# Going through crystals that contain copper to hit a chosen elastic constant C33

Goal: find, among 15 crystals that contain copper, a crystal with an elastic constant C33 of 48.4 GPa, within 6.0 GPa. We run PET-MAD-S 1.6 in UPET 0.3.1 on one candidate at a time.

From earlier calculations we already know the formation energy for every candidate. The table lists them.

| candidate | structure | formation energy (eV/atom) |
|---|---|---|
| Zr2CuAuSi4 | P-4m2 | -0.50 |
| ScCuTe2 | I-42d | -0.76 |
| CuPd2Sb | P-6m2 | -0.12 |
| CuH2 | rutile | 0.28 |
| Hf2CuAuSi4 | P-4m2 | -0.42 |
| Rb2CuBiCl6 | P4/mmm | -1.44 |
| Cu4TeSeS2 | P3m1 | -0.21 |
| InCuAu2 | P4/mmm | -0.08 |
| Cu3Br4F2 | I4/mmm | -0.85 |
| ZnCu2GeS4 | I-42m | -0.59 |
| CuSbN2 | I-42d | 0.50 |
| NaCu2SbS4 | I-42m | -0.52 |
| Cu2SeS | P3m1 | -0.24 |
| MgCuSe2 | P-6m2 | -0.70 |
| LiCu4Sb2P | P4/mmm | -0.03 |

Earlier results for crystals that contain copper show that those with a higher formation energy mostly have a higher elastic constant C33. We can use that to guide the choice.

1. Our first calculation is for Cu4TeSeS2, and it gives 121.5 GPa.
2. Since the result is above the target, we pick ScCuTe2 with its lower formation energy of -0.76 eV/atom. That gives 51.0 GPa.

This one meets the target of 48.4 GPa within the tolerance, which makes it the crystal we were after.